The aim here is to find the share of Si replaced by Au at which SiO2 (P4_12_12) attains a gap between filled and empty levels of 3.21 eV, to within 1.00 eV. The answer comes from calculations with r2SCAN, run in the unnamed plane-wave code. Calculations are available only at the following settings: 0, 6.25, 12.5 and 25 %.

The first run, at 12.5 %, gives 0.38 eV.
Too low, then, though one run cannot tell which way to adjust. A second run at 25 % produces 0.00 eV.
The last step went the wrong way, so the next run is at 6.25 %, on the other side. It gives 0.46 eV.
Since the value is approaching the target but has not reached it, the following run is at 0 %. It returns 6.34 eV.
This search finds no suitable setting. The results for the neighbouring settings 0 % and 6.25 % enclose 3.21 eV, though neither comes within the tolerance. The nearer result belongs to 6.25 %, at 0.46 eV, and a linear interpolation between the pair meets the target at about 3.3 %.

The table below lists every run described above, in the order in which the runs were carried out.

| share replaced (%) | gap between filled and empty levels (eV) |
|---|---|
| 12.5 | 0.38 |
| 25 | 0.00 |
| 6.25 | 0.46 |
| 0 | 6.34 |